Screening crystals that contain lutetium for a target Fermi velocity

To find a Fermi velocity of 9.454 ×10⁵ m/s within 0.200 ×10⁵ m/s among 11 crystals that contain lutetium, we calculated the candidates one at a time with PBE+D3(BJ) in VASP 6.6.1. Here is the volume per atom for each candidate, taken from earlier calculations.

```
candidate    structure  volume per atom (Å³)
LuTe           WC type                 26.76
LuTe         rock salt                 26.50
LiLu         CsCl type                 22.69
LuAg         CsCl type                 21.78
LuS          NiAs type                 19.28
LuTe       zinc blende                 36.66
LuAu         CsCl type                 21.28
LuH2          fluorite                 10.23
LuS          rock salt                 18.80
LuS        zinc blende                 25.73
LuTe         NiAs type                 26.58
```

Since earlier results for crystals that contain lutetium show a larger volume per atom mostly going with a lower Fermi velocity, the search follows that pattern when choosing candidates.

The search begins with LuS (zinc blende), at 6.030 ×10⁵ m/s.

The result is below the target, so the next candidate should have a smaller volume per atom. LuS (rock salt), with 18.80 Å³, comes out at 9.378 ×10⁵ m/s.

That matches the target of 9.454 ×10⁵ m/s, so the search ends here.